Determination of the thickness of a film with (010) faces that gave TaNbP2 (Pmm2) the wanted mean nearest-neighbour distance

Calculations with PBEsol in Quantum ESPRESSO 7.5 were run to find the thickness of a film with (010) faces that brought the mean nearest-neighbour distance of TaNbP2 (Pmm2) to 2.4356 Å within 0.0020 Å. Runs were restricted to 5, 8.3, 11.6 and 14.9 Å.

The starting point was 14.9 Å. The result was 2.4765 Å. The initial setting was at one end of the range, and the result was too high. All remaining candidates lay on one side of it. The next run used 11.6 Å and gave 2.4663 Å. The step had not gone far enough. Going on to 8.3 Å gave 2.4515 Å. The change was in the right direction but too small. A run further on, at 5 Å, gave 2.4359 Å. That value lay within the tolerance, and the search was closed.